Locating a desired value of maximum zone-centre phonon frequency without LO shift among crystals of three elements

Among 11 crystals of three elements, a crystal with a maximum zone-centre phonon frequency without LO shift of 195 cm⁻¹, within 20 cm⁻¹, was sought by calculating the maximum zone-centre phonon frequency without LO shift of one candidate after another with PBE in the unnamed code.

The candidates and their volume per atom, as known from earlier calculations, are set out below.

```
candidate,structure,volume per atom (Å³)
InFe2Co,P4/mmm,13.68
KSn2Cl5,I4/mcm,29.66
Cu3Au5Sn8,C2/m,22.09
HfPdO3,R-3,12.86
Cs2ZrCl6,Fm-3m,34.73
TaAlCu2,P4mm,14.24
Na4LiF5,I4/mmm,12.22
Sc3InN4,P4/mmm,11.90
ZrHfO4,P2/c,14.45
La3ScGe3,P-6m2,28.87
CdHg2Te3,C2,34.20
```

Earlier results for crystals of three elements show that those with a larger volume per atom mostly have a lower maximum zone-centre phonon frequency without LO shift, and this trend guided the choice.

The first candidate is TaAlCu2, whose maximum zone-centre phonon frequency without LO shift comes out as 305 cm⁻¹. The result lies above the target, and the search moves to a larger volume per atom. For Cu3Au5Sn8 (22.09 Å³) the calculation yields 189 cm⁻¹. Its result meets the target of 195 cm⁻¹ within the tolerance, which identifies it as the crystal sought.